Picking out one of the crystals of space group P-42m with a given density

We have 10 crystals of space group P-42m and want the one whose density is 1.9 g/cm³, within 0.4 g/cm³. Each candidate gets its own PBE calculation in the unnamed plane-wave code, one after another.

Here is the mean atomic mass for each candidate, known before we start:

\begin{tabular}{lr}
\hline
candidate & mean atomic mass (u) \\
\hline
Hf4O3 & 108.9 \\
Co & 58.9 \\
ZrSi3O8 & 25.3 \\
ZnBe2Te5 & 90.2 \\
Hf4H3 & 102.4 \\
Al4BSbP2 & 37.8 \\
BeTe6 & 110.7 \\
Ta4H3 & 103.8 \\
Be8H & 8.1 \\
TiCuF4 & 31.2 \\
\hline
\end{tabular}

For crystals of space group P-42m, earlier results show that the mean atomic mass and the density mostly rise together, with a higher mean atomic mass going along with a higher density, and that guides the search. The first calculation is for Hf4O3, and the result is 10.7 g/cm³. We're above the target, so we pick TiCuF4, whose mean atomic mass of 31.2 u is lower. That gives 3.0 g/cm³. Following a straight line through the last two results lands at a mean atomic mass near 20.1 u. ZrSi3O8, at 25.3 u, is the nearest remaining match, and it gives 3.2 g/cm³. Contrary to the rule of thumb, ZrSi3O8 ends up further from the target. Clearly more than the mean atomic mass matters, but the search continues. We're above the target, so we pick Be8H, whose mean atomic mass of 8.1 u is lower. That gives 1.8 g/cm³. That matches the target of 1.9 g/cm³, so this is the crystal the search was after.